This entry tracks a search over biaxial strain in the (010) plane for WSb2O6 (Aea2). The target is a band gap of 1.14 eV within 0.02 eV, and each run uses r2SCAN in VASP 6.6.1. No relaxation was part of these runs. The structures had already been relaxed with PBEsol. We can run at -2, -1, 0, +1 and +2 %, with nothing in between.

First run at 0 %: 1.22 eV. That is too high, and one run does not show which way to move, so a second run goes at +1 %. It gives 1.32 eV. A straight line through the last two runs reaches the target near -0.8 %. The nearest available setting is -1 %, which gives 1.14 eV. Close enough to 1.14 eV. Done after three runs.